## Cu2HgGeS4 (I-42m): finding the biaxial strain in the (110) plane that gives a chosen strain normal to the plane

The target is a strain normal to the plane of -0.62 % for Cu2HgGeS4 (I-42m), to within 0.08 %. Runs with PBEsol in the unnamed code at different values of the biaxial strain in the (110) plane are used to locate it. Only the settings -1, -0.5, +0.5 and +1 % were available for the runs.

The first run, at +1 %, gives -0.82 %.

With the value too low, the choice of the next setting follows from the fact that a crystal that is stretched in a plane usually gets thinner across it. Accordingly, -0.5 % is tried next, and it yields 0.42 %.

The target lies between the results at -0.5 % and +1 %, so the next run is at +0.5 %, between them. It gives -0.41 %.

The search ends without a setting inside the tolerance. The target of -0.62 % falls between the results for +0.5 % and +1 %, which are adjacent among the available settings, yet both miss it. +1 % comes closest, with -0.82 %. Interpolating linearly between the two gives an estimate of about +0.76 %.